We search 12 point defects in crystals that contain sulfur for a change in volume per atom of 1.07 %, within 0.08 %, calculating one candidate after another with PBE+D3(BJ) in the unnamed code.

Here is the distance to the site's neighbours of each candidate, as found in earlier calculations.

```json
[
  {"candidate": "ZrHfSe2S2", "crystal structure": "P3m1", "defect": "Cl-doped, cell of 24 atoms", "mean distance to neighbours (Å)": 2.66},
  {"candidate": "SnSeS", "crystal structure": "P2/m", "defect": "I-doped, cell of 24 atoms", "mean distance to neighbours (Å)": 3.04},
  {"candidate": "WS2", "crystal structure": "R3m", "defect": "4.17% Sb", "mean distance to neighbours (Å)": 2.73},
  {"candidate": "HfTaSe3S", "crystal structure": "Cm", "defect": "16.7% Sb", "mean distance to neighbours (Å)": 2.83},
  {"candidate": "VSnS4", "crystal structure": "P2/m", "defect": "Sb-doped, cell of 24 atoms", "mean distance to neighbours (Å)": 2.57},
  {"candidate": "TiSn2Se3S3", "crystal structure": "P3m1", "defect": "Bi-doped, cell of 36 atoms", "mean distance to neighbours (Å)": 2.75},
  {"candidate": "Ga3InSe3S", "crystal structure": "P3m1", "defect": "As-doped, cell of 32 atoms", "mean distance to neighbours (Å)": 2.42},
  {"candidate": "Ga3InS4", "crystal structure": "P3m1", "defect": "Pb-doped, cell of 32 atoms", "mean distance to neighbours (Å)": 2.69},
  {"candidate": "NbWSeS3", "crystal structure": "P3m1", "defect": "11.1% As", "mean distance to neighbours (Å)": 2.56},
  {"candidate": "TaMoS4", "crystal structure": "P-6m2", "defect": "8.33% Sb", "mean distance to neighbours (Å)": 2.58},
  {"candidate": "ZrPtSe2S2", "crystal structure": "P-3m1", "defect": "P-doped, cell of 48 atoms", "mean distance to neighbours (Å)": 2.56},
  {"candidate": "VMoTeS3", "crystal structure": "P3m1", "defect": "Nb-doped, cell of 24 atoms", "mean distance to neighbours (Å)": 2.40}
]
```

Among point defects in crystals that contain sulfur, a larger distance to the site's neighbours has mostly gone with a larger change in volume per atom in earlier results. That guides which candidate we try.

1. We start with TaMoS4 with 8.33% Sb: 0.90 %.
2. Too low. We move to a larger distance to the site's neighbours and take Cl-doped ZrHfSe2S2, with 2.66 Å, which gives −0.26 %.
3. Cl-doped ZrHfSe2S2 went the wrong way despite its distance to the site's neighbours. So distance to the site's neighbours alone does not decide it, and the search goes on. Since that is too low, we choose HfTaSe3S with 16.7% Sb, with a larger distance to the site's neighbours of 2.83 Å, and obtain 1.05 %.

That is close enough to 1.07 %. This crystal is the answer, and the search took three runs.